**Worked example: which of the crystals that contain aluminium has the wanted formation energy**

There are 9 candidates, all of them crystals that contain aluminium. We want one with a formation energy of −0.43 eV/atom, accurate to 0.10 eV/atom. The calculations use TPSS, run in VASP 6.6.1.

For each candidate, the mean nearest-neighbour distance is known from earlier work. We list them here.

```
candidate   structure  mean nearest-neighbour distance (Å)
YAlO3            R-3c                               1.9656
Al2In3BN6        P31m                               1.8256
ScAl3O6            Cm                               1.8180
TiAl2Mo          Pmmm                               2.7143
Al3Sb2P          P3m1                               2.5287
AlGa2SbP2        P3m1                               2.4176
BeAlCo2       Heusler                               2.3553
AlIn3      Cu3Au type                               3.2294
Al7GaN8          Pmm2                               1.9004
```

For crystals that contain aluminium, earlier results link the mean nearest-neighbour distance to the formation energy. A larger mean nearest-neighbour distance mostly comes with a higher formation energy. The search follows this trend.

1. Step 1: calculate TiAl2Mo. The result is −0.31 eV/atom.
2. The last result lies above the target. We pick Al3Sb2P, since its mean nearest-neighbour distance of 2.5287 Å is smaller. Its result is −0.22 eV/atom.
3. With Al3Sb2P, the search took a step backwards. The mean nearest-neighbour distance is evidently not the only influence. We keep searching. We are above the target. We therefore move to a smaller mean nearest-neighbour distance. The candidate AlGa2SbP2 has 2.4176 Å and gives −0.31 eV/atom.
4. A linear estimate from the last two results suggests a mean nearest-neighbour distance of about 2.2695 Å. Among those left, BeAlCo2 is nearest, at 2.3553 Å. Its result is −0.43 eV/atom.

That is close enough to −0.43 eV/atom. This crystal is our answer.